Goal: an elastic constant C11 of 94.8 GPa (tolerance 10.0 GPa) among 11 crystals of space group R-3m. Method: PET-MAD-S 1.6 in UPET 0.3.1, one candidate per run. Earlier calculations provide the mean nearest-neighbour distance for all candidates. I list them here.

| candidate | mean nearest-neighbour distance (Å) |
|---|---|
| Ag4AsH | 2.2586 |
| Hf8C5 | 2.2668 |
| Ca4Li2CdHg | 3.2892 |
| Ti5C2N3 | 2.1287 |
| Cs2ClF | 3.1595 |
| AgSn2As2 | 2.7500 |
| Zr2Hf3N5 | 2.2632 |
| Sc3In2N5 | 2.2599 |
| In4AuIr | 2.7467 |
| Sc2Ga2InN5 | 2.1859 |
| La2PN | 2.7446 |

Earlier results for crystals of space group R-3m show that those with a larger mean nearest-neighbour distance mostly have a lower elastic constant C11. I use this to guide the choice.

My first calculation was for Sc2Ga2InN5. It gave 404.8 GPa.

The result is above the target. Next came AgSn2As2, with a larger mean nearest-neighbour distance of 2.7500 Å, which gave 89.3 GPa.

With this result inside the tolerance, I have found the crystal, after two runs.